Using MACE-MPA-0 in MACE, we search for the biaxial strain in the (001) plane at which the maximum zone-centre phonon frequency without LO shift of Zr3HfO8 (P-4m2) lies within 1.00 cm⁻¹ of 636.22 cm⁻¹. In this exercise the calculations can be carried out only at the settings 0, +0.75, +1.5 and +2.25 %, so the answer must be chosen from among these values.

We begin at +1.5 % and obtain 644.03 cm⁻¹. The value is above the target. Since one run alone does not show the direction, we try +2.25 % next and obtain 635.65 cm⁻¹. This falls within the tolerance, and with it the search ends after two runs in all.